### Finding a crystal with a given band gap among crystals that contain gallium

This study searches among 12 crystals that contain gallium for one with a band gap of 1.7 eV, to within 0.1 eV, calculating candidates one by one with r2SCAN in GPAW. All crystals were first relaxed with PBE, and the calculations were then performed on the relaxed structures. The table below gives the known mean atomic mass of every candidate.

```
candidate          mean atomic mass (u)
GaCo4AuS8 (F-43m)                  54.2
Al3Ga3Sb2As4 (Pm)                  69.4
AlGaO3 (C2/m)                      28.9
Al3GaAu2 (Pmmm)                    90.8
AlGa2InO6 (P-3m1)                  37.7
ZrGa8 (I4/mmm)                     72.1
GaInBN3 (P3m1)                     39.6
Al3Ga3P5N (Cm)                     38.2
AlGa5P6 (P3m1)                     46.8
GaCdS2Cl (P2/m)                    56.3
GaAuSe2 (P3m1)                    106.2
AlGaBi2 (P3m1)                    128.7
```

Previous work on crystals that contain gallium indicates that a higher mean atomic mass usually accompanies a smaller band gap. This relation helps decide which candidate to try next.

We begin with Al3GaAu2, for which the calculation gives 0.0 eV. Since the last result is too low, AlGa5P6 is chosen next for its lower mean atomic mass of 46.8 u. The calculation gives 1.8 eV. That value is close enough to the target of 1.7 eV, so this crystal is the one sought.